**Maximum zone-centre phonon frequency without LO shift of LiH (rock salt) as a function of strain along [111] under uniaxial stress**

This search uses PBEsol in Quantum ESPRESSO to find out at which strain along [111] under uniaxial stress the maximum zone-centre phonon frequency without LO shift of LiH (rock salt) comes to 625.4 cm⁻¹, within 1.0 cm⁻¹. Runs can be done only at -1.6, -0.8, 0, +0.8 and +1.6 %, and at no other settings.

First up is 0 %, giving 621.7 cm⁻¹. That is below the target, and a single run does not show which way to move, so a second run is made at +1.6 %. It gives 607.0 cm⁻¹. That step went the wrong way. At -0.8 %, on the other side, the result is 628.5 cm⁻¹. This one has no exact answer. -0.8 % and 0 % sit next to each other and their results enclose 625.4 cm⁻¹, but both are outside the tolerance. -0.8 % gives the closest value, 628.5 cm⁻¹. Drawing a straight line between the two results, the target would be reached at around -0.44 %.

The table below lists every run described above, in the order in which it was made.

| strain (%) | max. phonon at Γ, no LO shift (cm⁻¹) |
|---|---|
| 0 | 621.7 |
| 1.6 | 607.0 |
| -0.8 | 628.5 |